Mean nearest-neighbour distance of WN (WC type) as a function of biaxial strain in the (0001) plane, and where it meets the target

We want to know at which biaxial strain in the (0001) plane the mean nearest-neighbour distance of WN (WC type) comes to 2.2031 Å, give or take 0.0008 Å. The calculations were done with WC in SIESTA. I should say that runs are possible at -1, 0, +1 and +2 % and at nothing in between.

The first run, at +1 %, gave 2.1974 Å. The value so far is too low. Since stretching a crystal usually moves its atoms apart, the next setting belongs on the side that corrects this, so I tried +2 %, which gives 2.2031 Å. That meets the target within the tolerance, so there was no need to go further. In all, the search used two runs.